This search determines which of 13 crystals of space group R3m reaches a density of 4.472 g/cm³ within 0.200 g/cm³. The density is obtained with r2SCAN in the unnamed code, for one candidate per run.

For guidance, the previously known mean atomic mass of each candidate is listed.

```
candidate     mean atomic mass (u)
Sc3HfRu8                      93.5
HgSiSnO                       90.8
Ta2AlC                       100.2
Si4Sn                         46.2
ScInCdO4                      48.0
Ga3InBAs5                     70.9
Ca2Zn3Te3Se2                  81.7
Zn3Cd2Te3Se2                  96.2
Ga2In2SbAs3                   89.5
Ge4TeSe3                      81.9
TaNbMoC2                      78.8
SnTe                         123.2
CuAg3Ge4P4S4                  58.1
```

In earlier results for crystals of space group R3m, crystals with a higher mean atomic mass mostly also had a higher density, and this is used to direct the search. Run 1, HgSiSnO: 6.534 g/cm³. The value is too high. Ga3InBAs5, with its lower mean atomic mass of 70.9 u, is calculated next and yields 5.341 g/cm³. Assuming a linear relation between the last two points gives 56.4 u. The remaining candidate closest to this in mean atomic mass is CuAg3Ge4P4S4 (58.1 u). Its value is 4.638 g/cm³. The search is complete: the crystal sought has been identified after three runs.